The goal is the biaxial strain in the (001) plane at which PtSi (Pnma) has a density of 12.07 g/cm³, to within 0.02 g/cm³. Each run uses SevenNet-0 in SevenNet. Only -1, 0, +1 and +2 % are open to calculation.

We start at 0 % and get 12.01 g/cm³.

The value so far is too low. Since stretching a crystal usually lowers its density, the next setting is -1 %. It gives 12.11 g/cm³.

No setting meets the target of 12.07 g/cm³. The neighbouring settings -1 % and 0 % bracket it, but neither result is within the tolerance. The closer one is -1 %, with 12.11 g/cm³. A straight line between the two results reaches 12.07 g/cm³ at about -0.6 %.